### Tuning the mean nearest-neighbour distance of Hf (hcp) through the thickness of a film with (10-10) faces

The aim of this part of the work was to locate the thickness of a film with (10-10) faces for which the mean nearest-neighbour distance of Hf (hcp) equals 3.0647 Å within a tolerance of 0.0030 Å. The calculations were carried out with PBEsol in VASP 6.6.1. Since runs are possible only at 5.5, 10.9, 16.4 and 21.9 Å, the answer is restricted to these values.

At 16.4 Å, the initial run gives 3.0590 Å. With the value below the target and only one run available, we probed the dependence with a calculation at 21.9 Å, which gives 3.0660 Å. The result is thus within the tolerance, and the search concluded after two runs in total.